**A target transverse speed of sound among crystals that contain magnesium**

The question: which of 12 crystals that contain magnesium has a transverse speed of sound of 5.0 km/s, within 0.1 km/s? We calculate the transverse speed of sound with LDA in VASP 6.6.1, one candidate at a time.

The table lists the mean nearest-neighbour distance of each candidate, as known from earlier calculations.

| candidate | structure | mean nearest-neighbour distance (Å) |
|---|---|---|
| Ca2MgO3 | P-3m1 | 2.249 |
| Mg4SiGe | P4/mmm | 2.717 |
| MgBe2N2 | P-3m1 | 1.834 |
| Mg4CdO5 | Immm | 2.079 |
| MgBe2P2 | P-3m1 | 2.274 |
| Mg2SiGeO6 | R3 | 1.840 |
| MgTl | CsCl type | 3.094 |
| MgZnGe2As4 | I-4 | 2.448 |
| MgCdGe | half-Heusler | 2.734 |
| MgBe2As2 | P-3m1 | 2.363 |
| MgNiSb | half-Heusler | 2.580 |
| Mg4ZnO5 | Immm | 2.079 |

Earlier results for crystals that contain magnesium show that those with a larger mean nearest-neighbour distance mostly have a lower transverse speed of sound. We use this to guide the choice. We begin with MgBe2N2, which gives 7.6 km/s. The value is too high. Going to a larger mean nearest-neighbour distance, the next candidate is MgBe2As2 at 2.363 Å, giving 3.5 km/s. The last two results, joined by a straight line, suggest a mean nearest-neighbour distance of about 2.169 Å. Nearest among the rest is Ca2MgO3 with 2.249 Å, and it comes out at 5.0 km/s. That matches 5.0 km/s within the tolerance, so this crystal is our answer.